This section determines, by calculation with r2SCAN in the unnamed code, the pressure that gives AlCu2Au (Heusler) a mean nearest-neighbour distance of 2.5977 Å to within 0.0020 Å. At settings other than 0, 2.5, 5 and 7.5 GPa, no runs could be done.

The search begins at 0 GPa, where the result is 2.6114 Å. It is known that pressure usually brings the atoms closer together. With the current value too high, the search therefore moves to 5 GPa, where the result is 2.5851 Å. By a linear estimate based on the last two runs, the target lies at about 2.6 GPa. The next run is therefore at 2.5 GPa, with the result 2.5977 Å. The deviation from the target is now within the tolerance, and the search is concluded.